Which of these 9 crystals of space group I-42m has a minimum direct gap of 1.087 eV, give or take 0.090 eV? We work through them one by one with PBEsol runs in VASP 6.6.1. From earlier calculations we already know the volume per atom for every candidate. Here they are:

| candidate | volume per atom (Å³) |
|---|---|
| AlCd2AuSe4 | 25.99 |
| SrZrAl2O6 | 10.11 |
| Zn2AlAgSe4 | 23.25 |
| ScAl2InO6 | 9.62 |
| In2CdSe4 | 28.00 |
| RbLaSn2O6 | 13.49 |
| HfSn3O8 | 11.31 |
| LaAl2SbO6 | 10.58 |
| BaSc2ZrO6 | 12.75 |

The choice is guided by earlier results for crystals of space group I-42m, where a larger volume per atom mostly came with a smaller minimum direct gap.

We started with In2CdSe4. Its minimum direct gap comes out at 0.675 eV. That falls short. Trying a smaller volume per atom with AlCd2AuSe4 (25.99 Å³) gives 0.148 eV. That went the wrong way for AlCd2AuSe4. Volume per atom clearly isn't the whole story, but the search goes on. Since the result is too low, I moved to Zn2AlAgSe4, whose volume per atom is smaller at 23.25 Å³. The result is 1.051 eV. So this crystal is the one the search was after. Done after three runs.